The search described below seeks the pressure at which RbTe2Se6 (R-3m) has a volume per atom of 31.794 Å³, within 0.200 Å³, with every run done with rev-vdW-DF2 in CP2K. Runs are available at 0, 1, 2 and 3 GPa and at no other settings, which means the setting in question can only be one of these.

The search begins at 0 GPa, where the result is 35.638 Å³. It is known that pressure lowers the volume per atom. With the current value too high, this pointed the search toward 2 GPa, and the run there gave 32.886 Å³. A straight line through the last two runs reaches the target at about 2.8 GPa, so the nearest available setting, 3 GPa, is taken next and gives 31.885 Å³. This lies within the tolerance, so the search ends here after three runs.